Finding the pressure that gives MoSe2 (P6_3/mmc) a target mean nearest-neighbour distance

At what pressure does the mean nearest-neighbour distance of MoSe2 (P6_3/mmc) reach 2.531 Å, to within 0.001 Å? This is answered with a series of rev-vdW-DF2 calculations in VASP 6.6.1. The permitted settings are fixed at 0, 1, 2 and 3 GPa, and no other values can be requested.

We start at 3 GPa, which gives 2.528 Å.

Because pressure usually brings the atoms closer together and the current value is too low, the workflow selects 1 GPa as the next setting. It returns 2.535 Å.

The last two runs, joined by a straight line, point to about 2.1 GPa. Running at the nearest available setting, 2 GPa, gives 2.531 Å.

That is within the tolerance of the target value, and no further runs are needed.